We search 9 crystals of two elements for one with a density of 9.029 g/cm³, within 0.200 g/cm³, and calculate the density with PET-MAD-S 1.6 in UPET 0.3.1 for one candidate at a time. The following table gives the known mean atomic mass for each candidate.

\begin{tabular}{lrr}
\hline
candidate & structure & mean atomic mass (u) \\
\hline
LuIn3 & Cu3Au type & 129.9 \\
LuF3 & ReO3 type & 58.0 \\
HfSi & Cmcm & 103.3 \\
Mo3B2 & P4/mbm & 61.9 \\
ScAg & CsCl type & 76.4 \\
Pb11Bi & Pmm2 & 207.3 \\
HgSe & rock salt & 139.8 \\
ZnSe & P6\_3/mmc & 72.2 \\
NbS & P6\_3/mmc & 62.5 \\
\hline
\end{tabular}

Among crystals of two elements, a higher mean atomic mass mostly goes with a higher density, according to earlier results. The search uses this to pick candidates.

The first candidate is LuF3, and its density comes out at 5.022 g/cm³.

The last value lies below the target, so the next candidate needs a higher mean atomic mass. We choose HgSe (139.8 u), which gives 9.703 g/cm³.

A linear estimate from the last two results suggests a mean atomic mass of roughly 128.0 u. The closest remaining candidate is LuIn3, with 129.9 u, whose calculation yielded 9.197 g/cm³.

This is the crystal in question, and the search ends after three runs.